### Screening films with (11-20) faces that contain bromine for a target ionisation energy

We are given 8 films with (11-20) faces that contain bromine and wish to find one whose ionisation energy lies within 0.06 eV of 4.18 eV. The ionisation energy is computed for a single candidate at a time, with r2SCAN in the unnamed code. Earlier calculations have provided the mean nearest-neighbour distance for every candidate. These are collected in the following table.

| candidate | crystal structure | film | mean nearest-neighbour distance (Å) |
|---|---|---|---|
| KBrO3(11-20) | R3m | 5.9 Å | 1.872 |
| GaAgBrN(11-20) | R3m | 10.0 Å | 2.100 |
| LiCuBrCl(11-20) | P3m1 | 7.8 Å | 2.315 |
| RbBrO3(11-20) | R3m | 12.3 Å | 1.919 |
| RbPb2AsBr2(11-20) | P-6m2 | 8.6 Å | 3.023 |
| Ca2BrCl3(11-20) | P-6m2 | 11.8 Å | 2.664 |
| CsIBr2(11-20) | R-3m | 12.8 Å | 2.978 |
| K2SeBr2O5(11-20) | – | 12 Å, Se at the surface | 1.957 |

Earlier results for films with (11-20) faces that contain bromine show that those with a larger mean nearest-neighbour distance mostly have a lower ionisation energy. We use this to guide the choice.

1. For the first candidate, CsIBr2(11-20), we obtain an ionisation energy of 6.13 eV.
2. The result is above the target. The next candidate should have a larger mean nearest-neighbour distance, and RbPb2AsBr2(11-20), at 3.023 Å, gives 4.21 eV.

This is the crystal that meets the target of 4.18 eV, and we stop after two runs.